**Determination of the biaxial strain in its plane at which GeSnSe2S2 (single layer) attains a prescribed film height**

Calculations with PBEsol, performed in GPAW 26.7.0, are used to find the biaxial strain in its plane that brings the film height of GeSnSe2S2 (single layer) to 3.171 Å within 0.006 Å. The settings accessible to the calculations are restricted to -2.4, -1.2, 0, +1.2 and +2.4 %.

The search is started at 0 %, which yields 3.188 Å. A second run is required because the first value lies above the target and a single point does not indicate the direction. At +1.2 %, 3.158 Å is obtained. No setting was found within the tolerance. The target, 3.171 Å, falls between the values for the neighbouring settings 0 % and +1.2 %, of which +1.2 % comes closest with 3.158 Å. A straight line between them gives the target at approximately +0.7 %.